Matching of a target transverse speed of sound within a set of crystals that contain manganese

Among 11 crystals that contain manganese, the one with a transverse speed of sound of 3.182 km/s, within 0.060 km/s, is sought. The transverse speed of sound is calculated for one candidate at a time with PET-OMat-S in UPET 0.3.1. Known values of the mean atomic mass are collected for every candidate in the table below.

```json
[
  {"candidate": "MnAs2O6 (P-31m)", "mean atomic mass (u)": 33.42},
  {"candidate": "MnGa4FeO8 (F-43m)", "mean atomic mass (u)": 36.98},
  {"candidate": "LaMnBiO (P4/nmm)", "mean atomic mass (u)": 104.71},
  {"candidate": "SrMnBiAs (I4/mmm)", "mean atomic mass (u)": 106.61},
  {"candidate": "MnFe3Co2 (P-3m1)", "mean atomic mass (u)": 56.72},
  {"candidate": "HfMn6Ga6 (P6/mmm)", "mean atomic mass (u)": 71.27},
  {"candidate": "MnCo2Ni4Pt (Pmm2)", "mean atomic mass (u)": 75.33},
  {"candidate": "Ba2MnO3 (C2/c)", "mean atomic mass (u)": 62.93},
  {"candidate": "MnFe2Co2 (C2/m)", "mean atomic mass (u)": 56.90},
  {"candidate": "SrMnPb2 (I4/mmm)", "mean atomic mass (u)": 139.24},
  {"candidate": "MnMo3 (R-3m)", "mean atomic mass (u)": 85.70}
]
```

In earlier results for crystals that contain manganese, the mean atomic mass and the transverse speed of sound mostly change in opposite directions. This relation, limited to crystals that contain manganese, served as a guide in the search.

The first candidate is LaMnBiO, for which a transverse speed of sound of 2.377 km/s is obtained. As the value falls short of the target, a candidate with a lower mean atomic mass is chosen, namely HfMn6Ga6 (71.27 u), which yields 2.773 km/s. Based on a straight line through the last two values, the target lies at a mean atomic mass of approximately 36.73 u. The closest candidate not yet calculated is MnGa4FeO8, at 36.98 u, and its result is 3.199 km/s. This crystal is thus the one sought, and no further candidates were calculated. In total, three runs were made.